## Finding the share of Ti replaced by Sc at which Ti (hcp) reaches a target lattice parameter c

At which share of Ti replaced by Sc does the lattice parameter c of Ti (hcp) reach 4.74 Å, within 0.03 Å? We answer this with PET-OMAD-S calculations in UPET 0.3.1. The available settings are 0, 12.5, 50, 87.5 and 100 %. Runs at any other setting are not possible.

At 100 %, the first run gives 5.08 Å.

The first run already sat at an end of the range and came out too high. So the search can only move in one direction. We try 50 % next. It gives 4.72 Å. The result lies within the tolerance of the target value. We stop.